Calculations with PET-OMat-S, performed with UPET 0.3.1, are used to establish at which share of Ge replaced by Sn the maximum zone-centre vibration frequency of SiGe3 (P-4m2) comes to 357 cm⁻¹ within 4 cm⁻¹. The settings open to calculation are restricted to 0, 33.3, 50, 83.3 and 100 %.

A value of 383 cm⁻¹ results from the first run, at 0 %. The first run was made at the outermost setting available, and the value it gave lies above the target. Only settings on one side therefore remain, and the next run is made at 50 %, which gives 340 cm⁻¹. A straight line drawn through the last two points meets the target at about 30 %. The next run is carried out at the nearest available setting, 33.3 %, with the result 357 cm⁻¹. This is within the tolerance, and the search ends.